## Finding the share of Ti replaced by Hf that gives Ti3VO8 (C2/m) a prescribed mean nearest-neighbour distance

Calculations with PBEsol in the unnamed plane-wave code are used to determine the share of Ti replaced by Hf at which the mean nearest-neighbour distance of Ti3VO8 (C2/m) equals 1.938 Å, within 0.004 Å. Calculations can be carried out at the following settings only: 0, 33.3, 66.7 and 100 %.

A first run is made at 66.7 %, and a value of 1.950 Å is obtained. A value above the target is obtained, and a second point is needed to see the trend. At 0 %, the result is 1.921 Å. If the last two points are joined by a straight line, the target is met at roughly 39 %. At 33.3 %, the nearest setting that can be used, the result is 1.939 Å. This value is accepted, as it lies within the tolerance of the target.